The aim was to find the strain along [11-20] under uniaxial stress that brings the volume per atom of MgCdTe2 (P3m1) to 32.977 Å³, within 0.030 Å³. I calculated it with LDA in VASP. Calculations are possible at -3, -1.5, 0, +1.5 and +3 % only, and at no other setting.

My first run was at 0 %, and the result is 32.826 Å³.

So far the value is too low. Since stretching a crystal usually gives it more volume, I moved to +1.5 %, which gives 32.961 Å³.

With this result the search is finished, after two runs in total.